The task is to determine the volume per atom that brings the pressure of AlN (zinc blende) to 0 GPa within 1 GPa. All runs use B3LYP in VASP. Calculations can be carried out for 9.792, 10.001, 10.209, 10.417, 10.626, 10.833 and 11.042 Å³ only, and at no other setting.

At 10.833 Å³, the first result is -5 GPa. Status: too low. Because a smaller volume means a higher pressure, the search moves to 10.417 Å³, which yields 3 GPa. The last two runs, joined by a straight line, give an estimate of about 10.57 Å³. The next run is at 10.626 Å³, the nearest setting available, and gives -1 GPa. This satisfies the tolerance, so no further runs are needed. Total: three runs.